The question is which biaxial strain in the (0001) plane gives WMoS4 (P-6m2) a volume per atom of 17.05 Å³, within 0.06 Å³. Runs at several settings with PBE+D3(BJ) in GPAW answer it. For reference, the available settings are -2, -1, 0, +1 and +2 %, and no others.

At 0 %, the first calculation yields 17.33 Å³.

The value so far is too high. Since stretching a crystal usually gives it more volume, the next run moves to -1 %, which gives 17.05 Å³.

With this, the target of 17.05 Å³ is reached within the tolerance, and no further runs are needed.